# Which biaxial strain in the (001) plane gives AlGa6Sb7 (Imm2) the wanted density

Here is how I found the biaxial strain in the (001) plane at which AlGa6Sb7 (Imm2) has a density of 5.254 g/cm³, to within 0.004 g/cm³. All runs were done with r2SCAN in VASP 6.6.1. Runs are possible only at -0.5, 0, +0.5 and +1 %, so that is the set of settings to choose from.

My starting point was 0 %, and the result there was 5.316 g/cm³. The value so far was too high, and since stretching a crystal usually lowers its density, the next setting had to lie on the side that corrects this. I chose +1 %, which gave 5.257 g/cm³. This run, at +1 %, gave 5.257 g/cm³, which is close enough to 5.254 g/cm³, and so two runs were enough.